We look among 8 crystals of space group Pm-3 that contain tungsten for a lattice parameter a of 5.00 Å within 0.01 Å, calculating one candidate after another with PBEsol in Quantum ESPRESSO 7.5. Known mean atomic mass of each candidate:

| candidate | mean atomic mass (u) |
|---|---|
| AlPtW6 | 165.6 |
| CuPtW6 | 170.2 |
| AgPtW6 | 175.7 |
| TiW7 | 166.8 |
| TaW7 | 183.5 |
| NbW7 | 172.5 |
| CoPtW6 | 169.6 |
| W7Mo | 172.9 |

Among crystals of space group Pm-3 that contain tungsten, a higher mean atomic mass has mostly gone with a larger lattice parameter a in earlier results, and the choice follows this.

Start with AlPtW6: 4.97 Å. Below the target, so a higher mean atomic mass is needed: CoPtW6, at 169.6 u, gives 4.93 Å. CoPtW6 contradicts the rule of thumb, moving away from the target. The mean atomic mass is not all that counts, and the search goes on. To bring the value up, we need a higher mean atomic mass. AgPtW6 has 175.7 u and gives 5.00 Å. This matches 5.00 Å within the tolerance, so this crystal is the one looked for.